Setting the density of Pd (fcc) by means of biaxial strain in the (001) plane

This section looks for the biaxial strain in the (001) plane that gives Pd (fcc) a density of 12.152 g/cm³, within 0.010 g/cm³. All runs use MEAM in LAMMPS 22 Jul 2025. Calculations are available only at -3, -2, -1 and 0 %.

At 0 %, the first run gives 12.017 g/cm³. A result that is too low calls for a change of setting. The change is chosen because stretching a crystal usually lowers its density. -1 % is taken next. It yields 12.079 g/cm³.

The last two runs define a straight line. It meets the target at about -2.2 %. The next run is at -2 %, the nearest available setting, and gives 12.146 g/cm³. The tolerance is met. The search took three runs in total.